### Matching a wanted Young's modulus within crystals that contain magnesium

Which of 10 crystals that contain magnesium has a Young's modulus of 112.50 GPa, within 3.00 GPa? We calculate the Young's modulus one candidate at a time with WC in SIESTA 5.4.2.

Earlier calculations already provide the volume per atom for every candidate, listed here.

| candidate | structure | volume per atom (Å³) |
|---|---|---|
| MgZn2CdSe4 | P-42m | 25.35 |
| MgHgS2 | P-4m2 | 24.43 |
| CaMg2Sb2 | P-3m1 | 28.14 |
| MgCu2 | P6/mmm | 13.91 |
| MgO | zinc blende | 12.21 |
| MgSnAs2 | I-42d | 28.14 |
| MgZnSe2 | Pmn2_1 | 24.81 |
| Mg3SeO2 | P-3m1 | 13.03 |
| MgZnO2 | P-4m2 | 12.00 |
| MgZnO2 | R-3m | 9.57 |

Among crystals that contain magnesium, a larger volume per atom has mostly gone with a lower Young's modulus in earlier results, and the search uses this as a guide.

The calculation for MgZnO2 (R-3m), the first candidate, yields a Young's modulus of 238.98 GPa.

This is too high, so the next candidate has a larger volume per atom: MgZn2CdSe4, with 25.35 Å³. It gives 52.77 GPa.

Too low. The next choice is MgCu2, whose volume per atom of 13.91 Å³ is smaller, and its result is 110.48 GPa.

This crystal falls within the tolerance and is therefore the match. The search took three runs.